For GaP (wurtzite), the question was at which thickness of a film with (10-10) faces its ionisation energy would equal 5.212 eV, to within 0.006 eV. Runs with PBE in VASP were made to answer it. Runs were possible at 6.7, 10.1, 13.5 and 16.8 Å and at no intermediate or further settings.

The first value obtained, at 10.1 Å, was 5.255 eV. The value lay above the target, but one run did not indicate the direction of change. A second run at 13.5 Å gave 5.228 eV. The result had moved towards the target but fell short, and the next run, at 16.8 Å, gave 5.213 eV. Since this fell within the tolerance, the search stopped after three runs.